Among 13 crystals that contain sulfur, the one with a band gap of 1.97 eV, within 0.10 eV, is sought. The band gap is calculated for one candidate at a time, with GLLB-SC in GPAW 26.7.0. Before these calculations, the structures had been relaxed with r2SCAN.

The table below gives the known mean atomic mass of every candidate.

```
candidate     structure  mean atomic mass (u)
NbCu3Se2S2         Cmm2                    63
ZnS            wurtzite                    49
SrSeS              Cmmm                    66
Mg5PbTeSe4S          Cm                    67
Cd6TeSe3S2           Pm                    92
Zn3TeSeS           Imm2                    72
Pb6Te3SeS2           Cm                   147
BaTiSO2          P4/mmm                    50
GaCuS2            I-42d                    49
HfSiS4         I4_1/amd                    56
GeSeS        I2_12_12_1                    61
Hf2Ti2SeS7           Cm                    63
RbYS2              R-3m                    60
```

Among crystals that contain sulfur, a higher mean atomic mass has mostly been found together with a smaller band gap. The choice of candidates is guided by this.

1. For SrSeS, taken first, a band gap of 2.10 eV is found.
2. The value is too high. The next candidate, Mg5PbTeSe4S, has a higher mean atomic mass (67 u). For it, 2.91 eV is obtained.
3. The rule of thumb fails for Mg5PbTeSe4S. Its result lies further from the target. The mean atomic mass alone is not enough. The search proceeds. To bring the value down I chose Cd6TeSe3S2, whose mean atomic mass of 92 u is higher. Its result is 1.09 eV.
4. By a linear estimate, a mean atomic mass of about 80 u is needed. The closest remaining candidate is Zn3TeSeS (72 u). The result is 1.96 eV.

The crystal sought has therefore been found.